## The mean nearest-neighbour distance of AlP (zinc blende) as a function of the share of P replaced by As

To find the share of P replaced by As for which the mean nearest-neighbour distance of AlP (zinc blende) equals 2.4855 Å within 0.0050 Å, we run a series of PET-OMat-S calculations in UPET. Runs are only possible at the following settings: 0, 25, 50, 75 and 100 %.

We start at 75 %, which gives 2.4345 Å. This is too low, and a single run does not show which way to go, so a second run follows at 50 %. It gives 2.4177 Å.

That moved away from the target, so we turn around and try 100 %, which yields 2.4824 Å. That is within the tolerance, so the search stops here.